Among 10 crystals that contain yttrium, one with an effective hole mass of 2.0 mₑ within 0.1 mₑ is sought. PBE calculations in Quantum ESPRESSO, one candidate at a time. Known band gaps of the candidates, taken from earlier calculations, are listed below.

```
candidate,structure,band gap (eV)
Y2ZrHgO6,P2_1/c,2.44
YAlN2,P-6m2,0.31
YAl3Ga2N6,P3m1,2.10
La2YTaO7,Cmmm,3.35
YSc9Ga2N12,C2/m,0.44
YSc2AlGaInN6,C2,1.71
YGa6InN8,P-42m,1.17
LaYTa2O8,C2,4.07
LaYCu2O4,C2/m,2.54
YSc2AlN4,I-4m2,0.47
```

Earlier results for crystals that contain yttrium show that a larger band gap mostly goes with a larger effective hole mass. This guides the choice of candidates. First candidate: YSc2AlGaInN6, 0.4 mₑ. Since the target is undershot, the next candidate is La2YTaO7, whose band gap is larger at 3.35 eV, and it returns 2.2 mₑ. Above the target, so a smaller band gap is tried next. LaYCu2O4, at 2.54 eV, gives 2.0 mₑ. Close enough to 2.0 mₑ, so this is the crystal sought.